The task: find the share of Ge replaced by Sn at which the density of GeTe (R3m) comes to 6.514 g/cm³, within 0.020 g/cm³. The runs use LDA in CP2K. The choice of settings is fixed. Calculations can be done at 0, 25, 50, 75 and 100 %, and at no other values.

At 25 %, the first run gives 6.423 g/cm³. This falls short of the target. A single point cannot show the way. At 50 %, the second run gives 6.478 g/cm³. A straight line through the last two runs reaches the target near 66 %. The closest available setting is 75 %. It gives 6.555 g/cm³. The search ends without a match. Settings 50 % and 75 % are neighbours, and 6.514 g/cm³ falls between their results. Both miss the tolerance. Of the two, 50 % comes closest at 6.478 g/cm³. Linear interpolation puts the target near 62 %.